### Tuning the band gap of ZnSn2Pb3S6 (P4mm) by pressure

This entry seeks the pressure at which ZnSn2Pb3S6 (P4mm) has a band gap of 0.39 eV. A deviation of 0.01 eV is accepted. The runs use r2SCAN in VASP. Only the settings 0, 0.5, 1 and 1.5 GPa are available for runs.

Starting at 0 GPa gives a value of 0.44 eV.

The first setting tried was the outermost one available. The value it produced was too high. Only one direction is left open. The next run uses 0.5 GPa and returns 0.40 eV.

This lies within the tolerance, and the search ends.